Searching among crystals of space group Pmmm that contain silicon for a chosen transverse speed of sound

One at a time, 8 crystals of space group Pmmm that contain silicon are examined with PBE in CP2K to find a crystal whose transverse speed of sound comes to 3.19 km/s, within 0.04 km/s. Previous calculations have established the mean nearest-neighbour distance of all the candidates, which are summarised in the table below.

| candidate | mean nearest-neighbour distance (Å) |
|---|---|
| HfVSi2 | 2.6307 |
| VWSi2 | 2.5207 |
| VMoSi2 | 2.5178 |
| SiGe2SnO8 | 1.8981 |
| HfSiGeSnO8 | 1.9512 |
| ZrTaSi2 | 2.6672 |
| TaVSi2 | 2.5480 |
| TiVSi2 | 2.5566 |

The choice of candidates is guided by a trend seen in earlier results for crystals of space group Pmmm that contain silicon, in which a larger mean nearest-neighbour distance is mostly accompanied by a lower transverse speed of sound. The search starts with VMoSi2, which gives 3.64 km/s. With the value above the target, ZrTaSi2 is chosen for its larger mean nearest-neighbour distance of 2.6672 Å. Its result is 2.90 km/s. A linear estimate from the last two results gives a mean nearest-neighbour distance of about 2.6087 Å. HfVSi2 is nearest among those left. Its mean nearest-neighbour distance is 2.6307 Å, and it gives 2.73 km/s. Despite its mean nearest-neighbour distance, HfVSi2 leaves the value further from the target than before. The guide is imperfect, and the search goes on from here. With the value below the target, VWSi2 is chosen for its smaller mean nearest-neighbour distance of 2.5207 Å. Its result is 3.15 km/s. This is the crystal the search was meant to find, and it took four runs to reach it.